At which strain along [0001] under uniaxial stress does the band gap of YAlO3 (R-3c) reach 4.795 eV, within 0.010 eV? This section answers the question with LDA calculations in FLEUR. The structures were taken from an earlier relaxation with PBEsol. Calculations are available only at -3.6, -2.4, -1.2 and 0 %.

The search starts at 0 %, where the result is 5.029 eV. A value that is too high at the extreme setting of the range leaves only one direction open. The search continued with −1.2 % and obtained 4.994 eV.

The last step went in the right direction but not far enough, so the next run is made further on, at −2.4 %. It gives 4.912 eV. A straight line through the last two runs reaches the target at about −4.1 %. The nearest available setting is −3.6 %, which gives 4.798 eV. The result is close enough to 4.795 eV to lie within the tolerance, so the search stops here.